Search over pressure for a target static permittivity in ZrHfO4 (Cmmm)

For ZrHfO4 (Cmmm) we set out to find the pressure at which its static permittivity reaches 26.79, within 0.20, by calculation with PBEsol in Quantum ESPRESSO. The set of settings we were able to run comprises 0, 4, 8 and 12 GPa and nothing else.

A first run at 0 GPa yielded 30.17. After the first run, made at an extreme of the range, came out too high, the direction of the search was fixed, and the following run at 8 GPa produced 27.30. The last step went in the right direction but not far enough, so we continued further to 12 GPa, which gave 26.85. This lies within the tolerance, so the search ended here after three runs.

For reference, every run mentioned above is collected in the following table in the order it was carried out.

```
pressure (GPa),static relative permittivity
0,30.17
8,27.30
12,26.85
```